Screening crystals that contain zirconium for a crystal with a given density

Which of 13 crystals that contain zirconium has a density of 5.3 g/cm³, within 0.3 g/cm³? We answer this by calculating candidates one by one with PBE in CP2K 2026.2.

Below we list the mean atomic mass of all candidates, which is already known.

| candidate | structure | mean atomic mass (u) |
|---|---|---|
| Zr3Ta3Sn2 | Pmm2 | 131.74 |
| ZrHfO4 | P2_1 | 55.62 |
| ZrTi3Si4Ge4 | C2 | 53.14 |
| ZrHfS4 | P-4m2 | 66.33 |
| ZrGeO4 | P-4m2 | 37.98 |
| Zr2HfNbO8 | P-4m2 | 48.49 |
| ZrCdN2 | R-3m | 57.91 |
| ZrHf3SiCN2 | Pm | 86.85 |
| ZrNbF6 | Fm-3m | 37.26 |
| Ca2ZrHfS6 | R3 | 54.22 |
| ZrRuSi2Ge2 | C2 | 65.62 |
| ZrHfAlPt | F-43m | 122.94 |
| ZrCoSb | half-Heusler | 90.64 |

The choice is guided by a trend seen in earlier results for crystals that contain zirconium: a higher mean atomic mass mostly comes with a higher density.

The search opens with ZrHf3SiCN2, whose density is 10.5 g/cm³. The value lies above the target, so the next candidate should have a lower mean atomic mass. We choose ZrNbF6 (37.26 u) and obtain 3.3 g/cm³. A linear estimate from the last two results suggests a mean atomic mass near 51.03 u. The closest remaining candidate is ZrTi3Si4Ge4, at 53.14 u, which yields 5.5 g/cm³. This crystal is the one we were looking for, found after three runs.